Which strain along [001] under uniaxial stress gives SiGeO4 (P2_1/c) the volume per atom I wanted

To find the strain along [001] under uniaxial stress that brings the volume per atom of SiGeO4 (P2_1/c) to 8.95 Å³ (within 0.01 Å³), I ran a series of rigid-ion Morse calculations in LAMMPS 22 Jul 2025. I can only run the calculations at -1, 0, +1 and +2 %, so the answer has to come from one of those settings.

My first run was at 0 %, which gives 8.88 Å³. The result so far is too low, and stretching a crystal usually gives it more volume. That points to +1 %, and the run there gave 8.92 Å³.

The straight line through the last two results hits the target around +1.8 %. The closest setting is +2 %, and that gives 8.96 Å³. Since this is within the tolerance, I ended the search here.